# Candidates for a target volume per atom among crystals of space group Cm

Question: which of 8 crystals of space group Cm has a volume per atom of 27.17 Å³, within 0.60 Å³? The volume per atom is calculated with r2SCAN in VASP 6.6.1, one candidate at a time. The following table gives the mean atomic mass, known beforehand, for every candidate.

| candidate | mean atomic mass (u) |
|---|---|
| SiGe2Sn | 73.0 |
| AlGaIn2Sb2As2 | 90.0 |
| Ge3Sn | 84.1 |
| Zr2HfMoC4 | 63.1 |
| Cu3SbTeS3 | 67.0 |
| Si2GeC2 | 30.6 |
| Mg2In2CdSiO8 | 39.1 |
| Al3GaIn2As3N3 | 53.9 |

In earlier results for crystals of space group Cm, mean atomic mass and volume per atom mostly rise together, with a higher mean atomic mass corresponding to a larger volume per atom. Candidates are chosen accordingly.

Cu3SbTeS3 is taken first. Result: 21.31 Å³. Below target, so the next choice is Ge3Sn, with a higher mean atomic mass of 84.1 u. It yields 25.74 Å³. From the last two results, a linear estimate places the target at a mean atomic mass of about 89.6 u. The candidate nearest to this is AlGaIn2Sb2As2, with a mean atomic mass of 90.0 u. It gives 28.66 Å³. Search ended without a match. From the results obtained and the search rule, the wanted crystal should have a mean atomic mass between 84.1 u and 90.0 u. No untried candidate falls in this interval. Closest result: Ge3Sn, with 25.74 Å³.